The goal is a uniaxial stress of -1.14 GPa for Cu5Pt (Cmmm), give or take 0.20 GPa. The question is what strain along [001] under uniaxial stress gets there. We use PBEsol calculations in GPAW to find out. Runs were possible at a fixed set of settings only. These were -2, -1, +1 and +2 %.

At +1 %, the calculation gives 1.07 GPa. It is known that more stretching needs more tensile stress. With the value too high, the search turns to -2 %. The result there is -1.83 GPa.

A straight line through the last two runs hits the target at about -1.3 %. The nearest available setting is -1 %. It gives -1.01 GPa. The value is within the tolerance. No further runs are needed.